For CaTe (NiAs type), the share of Ca replaced by Zn was sought at which the lattice parameter c equalled 7.61 Å to within 0.05 Å. All runs used HSE06 in the unnamed plane-wave code. No runs could be made outside the settings 0, 33.3, 50, 83.3 and 100 %.

Run one was done at 100 % and gave 6.57 Å. The search started from an end setting, where the value was found to be too low. This left settings on one side only. 83.3 % followed and yielded 6.81 Å.

A straight-line estimate through the last two results gave roughly 28 %. Rounded to the nearest available setting, 33.3 %, this yielded 7.31 Å. A straight line through the last two runs reached the target at about 3 %. The nearest available setting was 0 %, which gave 7.64 Å. The search ended at 0 %, where 7.64 Å met the target. It required four runs in all.